Search across crystals that contain oxygen for a given band gap

Target: a band gap of 1.7 eV, within 0.3 eV, among 10 crystals that contain oxygen. Candidates are calculated sequentially with PBEsol+D3(BJ) in VASP 6.6.1. Each candidate's mean nearest-neighbour distance has already been calculated. The values are summarised in the table below.

```
candidate  structure  mean nearest-neighbour distance (Å)
MgIn2O4       spinel                                 2.06
GeO2             R32                                 1.77
MgZnO2           R3m                                 1.96
GeO2        fluorite                                 2.06
BeO         P4_2/mnm                                 1.61
BeO         wurtzite                                 1.64
SiGeO4       P-42_1m                                 1.79
ZnO        rock salt                                 2.12
CdO        rock salt                                 2.34
SiO2             I-4                                 1.62
```

The search draws on a trend seen in earlier results for crystals that contain oxygen, where a larger mean nearest-neighbour distance mostly comes with a smaller band gap.

For the first candidate, SiGeO4, the result is 2.9 eV.

Too high. The next choice is MgZnO2, whose mean nearest-neighbour distance of 1.96 Å is larger, and it yields 1.6 eV.

This crystal meets the target of 1.7 eV, which concludes the search after two runs.